Calculations with LDA, performed in Elk, are used to find the biaxial strain in the (0001) plane that brings the band gap of ZrSiC2 (P6_3mc) to 0.86 eV within 0.01 eV. Prior to these calculations, all structures had been relaxed with PBEsol. The settings accessible to the calculations are restricted to 0, +1, +2 and +3 %.

The first calculation, at 0 %, gives 0.76 eV. A value that was too low was obtained at the extreme setting used first, so that only one side of the range was left to be searched. The calculation with +1 % gave 0.81 eV. The last two runs define a straight line that meets the target near +2.0 %. The closest setting that can be used is +2 %, which gives 0.86 eV. Since the deviation from 0.86 eV is within the tolerance, this setting was accepted and the search was terminated after three runs.